Which of these 11 crystals that contain molybdenum has a formation energy of -1.1789 eV/atom, within 0.0400 eV/atom? I calculate the formation energy one candidate at a time, with PET-MAD-S 1.6 in UPET 0.3.1. Earlier calculations give the volume per atom of each candidate:

\begin{tabular}{lr}
\hline
candidate & volume per atom (Å³) \\
\hline
IrMo7 (Pm-3) & 15.545 \\
TaMo (CsCl type) & 16.788 \\
AlIrMo6 (Pm-3) & 15.215 \\
Ti3W2MoSi3 (I4mm) & 14.979 \\
TiNbMo2 (Heusler) & 16.500 \\
TaWMo (Fmm2) & 16.474 \\
HfMoCN (R3m) & 11.079 \\
HfNbMo2 (P2/m) & 17.476 \\
Nb7Mo (I4/mmm) & 17.894 \\
W3Mo (P2/m) & 15.876 \\
TiNb2MoN4 (P3m1) & 10.376 \\
\hline
\end{tabular}

Earlier results for crystals that contain molybdenum show that those with a larger volume per atom mostly have a higher formation energy. I use this to choose candidates.

IrMo7 comes first. It gives 0.0009 eV/atom. Too high. Moving to a smaller volume per atom, the next choice is TiNb2MoN4 (10.376 Å³), which yields -1.1975 eV/atom. That is the crystal sought. I needed two runs to find it.